At which biaxial strain in the (10-10) plane does AlN (wurtzite) reach a minimum direct gap of 4.110 eV, within 0.008 eV? This is determined by calculations with WC in FLEUR MaX-R8.1. Input structures: relaxed with PBE. No runs are provided outside the set -2.4, -1.6, -0.8 and 0 %.

Starting value: 3.952 eV at 0 %. After the first run, at a boundary setting, the value fell short of the target. The search continues on the one remaining side with −1.6 %, which yields 4.067 eV. The last two runs, joined by a straight line, give an estimate of −2.20 %. At −2.4 %, the nearest setting available, the result is 4.112 eV. This is within the tolerance, and the search ends.

All runs, in chronological order:

```
strain (%)  minimum direct gap (eV)
0                             3.952
−1.6                          4.067
−2.4                          4.112
```